Our aim is a crystal with an elastic constant C12 of 57.79 GPa, within 5.00 GPa, among 10 crystals of three elements. We calculate candidates one after the other with r2SCAN+D3(BJ) in the unnamed plane-wave code. Earlier calculations provide the volume per atom of each candidate, listed below.

\begin{tabular}{lr}
\hline
candidate & volume per atom (Å³) \\
\hline
Sc3In2N5 (I4/mmm) & 11.76 \\
LiCuS (half-Heusler) & 13.71 \\
InAgS2 (I-42d) & 24.22 \\
Al2TeSe (R3m) & 27.99 \\
GaInN2 (R-3m) & 10.87 \\
YInO3 (R32) & 13.60 \\
AgInTe2 (I-42d) & 33.47 \\
YTlO3 (R32) & 14.47 \\
YIO (P4/nmm) & 23.66 \\
In2AsP (R3m) & 26.72 \\
\hline
\end{tabular}

Among crystals of three elements, a larger volume per atom mostly goes with a lower elastic constant C12, according to earlier results. The search uses this to pick candidates.

1. The first candidate is YInO3, and its elastic constant C12 comes out at 144.08 GPa.
2. The last value lies above the target, so the next candidate needs a larger volume per atom. We choose In2AsP (26.72 Å³), which gives 43.95 GPa.
3. By linear estimate from the last two results, the target lies near a volume per atom of 24.91 Å³. The closest remaining candidate, InAgS2 at 24.22 Å³, gives 57.05 GPa.

This is the crystal in question, and the search ends after three runs.